Goal: find the biaxial strain in the (010) plane that gives ZnBeTeSe (Pmm2) a minimum direct gap of 0.986 eV, to within 0.020 eV. Method: PBEsol in the unnamed code. Runs are possible only at -3, -2, -1 and 0 %.

First run: 0 %. Result: 1.412 eV. The first run used the setting at one end of the range, and its value came out too high. Only settings on one side remain, so −1 % is next. It gives 1.306 eV. That moved toward the target but did not reach it. We continue to −2 %, which gives 1.168 eV. From the last two runs, a linear estimate gives about −3.3 %. The closest setting we can use is −3 %. This gives 0.997 eV. The result lies within the tolerance, so the search is over.